Calculations with MACE-MPA-0 in MACE determine at which strain along [0001] under uniaxial stress the density of NbRu4MoC6 (P-6m2) reaches 9.086 g/cm³, to within 0.010 g/cm³. Only the settings 0, +1.5, +3 and +4.5 % can be computed.

A first calculation at 0 % returns 9.151 g/cm³. The value so far is too high. Since stretching a crystal usually lowers its density, the next run uses +1.5 %, which gives 9.090 g/cm³. That result meets the target of 9.086 g/cm³ within the tolerance. The search stops after two runs.